### Ti5AlI2 (I4/mmm): adjusting strain along [001] under uniaxial stress to reach a set volume per atom

The question was at which strain along [001] under uniaxial stress the volume per atom of Ti5AlI2 (I4/mmm) reaches 21.07 Å³, within 0.02 Å³. We answered it with PBE+D3(BJ) calculations in VASP 6.6.1. The possible settings were -3, -2, -1 and 0 %, and runs were restricted to these.

A first run was made at −1 % and gave 20.91 Å³. Because stretching a crystal usually gives it more volume and the last result was too low, the next setting followed directly: 0 %. Its run gave 21.06 Å³. This was within the tolerance, so the search ended after two runs.